The aim was a transverse strain of 0.26 % for Ti4Ta3VC8 (C2/m), with a tolerance of 0.05 %, reached by varying the strain along [001] under uniaxial stress. All runs were done in GPAW at the PBE level. Runs were available for -2.4, -1.2, +1.2 and +2.4 %, and only for these.

Starting at +1.2 %, the calculation returned -0.25 %. The value so far was too low. Because a crystal that is stretched in one direction usually shrinks across it, the next run used -1.2 %, which gave 0.26 %. The search ended here, since the result was within the tolerance.